From a set of 9 crystals of two elements, a crystal with a longitudinal speed of sound of 6.7 km/s, within 0.1 km/s, is to be found. For this, PBEsol calculations in GPAW are carried out on one candidate after another.

Values of the volume per atom from earlier calculations are available for all candidates and are collected below.

```
candidate	structure	volume per atom (Å³)
BaCl2	fluorite	31.692
MnRh	CsCl type	13.448
In2Te5	I4/m	32.913
TiC	zinc blende	12.877
AlFe	CsCl type	11.641
YZn	R-3m	24.047
TiSi	Cmmm	14.166
SiO2	rutile	7.955
Al2Pt	antifluorite	17.130
```

For crystals of two elements, the longitudinal speed of sound is mostly lower where the volume per atom is larger, according to earlier results. This relation informs the selection.

The first crystal taken up is BaCl2, and its longitudinal speed of sound is found to be 3.8 km/s. This is below the target, so a crystal with a smaller volume per atom is taken next. The choice is YZn, whose volume per atom is 24.047 Å³, and it gives 4.1 km/s. To bring the result up, a candidate with a smaller volume per atom is needed. The next calculation is for TiSi, with a volume per atom of 14.166 Å³, and gives 7.0 km/s. This is above the target, so a crystal with a larger volume per atom is taken next. The choice is Al2Pt, whose volume per atom is 17.130 Å³, and it gives 4.9 km/s. The search was closed after four runs. The range in which the sought volume per atom should lie, 14.166 Å³ to 17.130 Å³, was inferred from the accumulated results and the guiding rule. No untried candidate falls within it. The closest result was 7.0 km/s, obtained for TiSi.